Looking for the share of P replaced by As that puts the density of AlIn3SbP3 (Amm2) at 4.73 g/cm³ to within 0.03 g/cm³, using LDA calculations in SIESTA 5.4.2. The available settings are limited to 0, 33.3, 66.7, 83.3 and 100 %, and the answer must be sought among these.

First run at 66.7 %: 5.14 g/cm³.

Too high so far. To see which direction helps, a second run at 33.3 %: 4.93 g/cm³.

Drawing a straight line through the last two points puts the target near 1 %. So next is 0 %: 4.71 g/cm³.

This falls within the tolerance of the target, and the search ends after three runs.